**Finding a crystal with a given maximum atomic spin moment among films that contain molybdenum**

It was to be found which of 10 films that contain molybdenum reaches a maximum atomic spin moment of 2.279 μB, within 0.090 μB. For this, the candidates were calculated one at a time with PBEsol, using VASP. The mean nearest-neighbour distance of each candidate is known from earlier calculations and is listed below.

```
candidate        crystal structure                    film  mean nearest-neighbour distance (Å)
FeMo(010)                     Cmme                   4.2 Å                                2.415
V2Mo3Si10(100)                   –   8 Å, V at the surface                                2.539
Fe3Ni2Mo3(111)                   –  8 Å, Mo at the surface                                2.422
GaMo4S8(001)                 F-43m                   4.8 Å                                2.300
FeMo2(11-20)             CdI2 type                   6.5 Å                                2.576
FePt2Mo(110)                P4/mmm                   7.7 Å                                2.589
Ta3Mo2N5(10-10)                  –  8 Å, Mo at the surface                                2.055
NiMoSi(110)           half-Heusler                   7.8 Å                                2.358
CoMoSi(110)           half-Heusler                   5.8 Å                                2.306
MnMo(010)                     Cmmm                   8.5 Å                                2.540
```

Among films that contain molybdenum, earlier results indicate that the maximum atomic spin moment is mostly larger where the mean nearest-neighbour distance is larger. This served as a guide in the search.

The first calculation was done for GaMo4S8(001) and gave a maximum atomic spin moment of 0.091 μB. Too low, so the search moved to a larger mean nearest-neighbour distance, choosing FePt2Mo(110) at 2.589 Å. It gave 3.011 μB. A straight line through the last two results puts the target at a mean nearest-neighbour distance of about 2.517 Å. Of the candidates left, V2Mo3Si10(100) comes nearest (2.539 Å), and it gave 1.064 μB. A linear estimate from the last two results places the target at a mean nearest-neighbour distance of about 2.570 Å. The nearest remaining candidate is FeMo2(11-20), at 2.576 Å, which gave 2.426 μB. By a linear estimate through the last two results, the target lies at a mean nearest-neighbour distance of about 2.572 Å. Among the remaining candidates, MnMo(010) is closest, at 2.540 Å, and gave 2.221 μB. This agrees with the target of 2.279 μB within the tolerance, and the search was concluded with this crystal. In total, five runs were made.